We searched for the thickness of a film with (110) faces that brings the electron affinity of AlN (zinc blende) to 2.54 eV within 0.02 eV, using PBE0@PBE in GPAW 26.7.0. All crystal structures had been relaxed with r2SCAN before these calculations. No setting other than 6.2, 9.3, 12.4 and 15.5 Å can be run.

First result: 2.22 eV, at 12.4 Å. The value is too low. With only one point, the direction is unclear, so we try 15.5 Å, which gives 2.17 eV. Since the last step led away from the target, a run at 6.2 Å on the opposite side follows, yielding 2.53 eV. That matches 2.54 eV within tolerance, so the search stops here, after three runs.